**Target mean nearest-neighbour distance among crystals of two elements**

Among 11 crystals of two elements, we search for one with a mean nearest-neighbour distance of 2.975 Å, within 0.050 Å. Candidates are calculated one at a time with PBEsol in VASP. For all candidates, the mean atomic mass is known beforehand:

```json
[
  {"candidate": "Hf2Ag", "structure": "I4/mmm", "mean atomic mass (u)": 155.0},
  {"candidate": "In2Co", "structure": "C2/c", "mean atomic mass (u)": 96.2},
  {"candidate": "AgSn2", "structure": "I4/mmm", "mean atomic mass (u)": 115.1},
  {"candidate": "Na2S3", "structure": "Cmc2_1", "mean atomic mass (u)": 28.4},
  {"candidate": "RhRu2", "structure": "P-3m1", "mean atomic mass (u)": 101.7},
  {"candidate": "LiAu2", "structure": "CdI2 type", "mean atomic mass (u)": 133.6},
  {"candidate": "HfAl", "structure": "Cmcm", "mean atomic mass (u)": 102.7},
  {"candidate": "Al2O3", "structure": "R3m", "mean atomic mass (u)": 20.4},
  {"candidate": "InSn", "structure": "NiAs type", "mean atomic mass (u)": 116.8},
  {"candidate": "SiO2", "structure": "P6_222", "mean atomic mass (u)": 20.0},
  {"candidate": "TiZn2", "structure": "I4/mmm", "mean atomic mass (u)": 59.5}
]
```

For crystals of two elements, earlier results show mean atomic masses and mean nearest-neighbour distances rising together in most cases, and the choice of candidates follows this.

We start with Al2O3, which gives 1.868 Å.

Since the value falls short of the target, InSn follows, with a higher mean atomic mass (116.8 u) and a result of 3.060 Å.

The last two results, joined by a straight line, point to a mean atomic mass of about 109.9 u. The nearest candidate left is AgSn2 (115.1 u), which gives 3.014 Å.

This lies within tolerance, so this crystal is the one sought.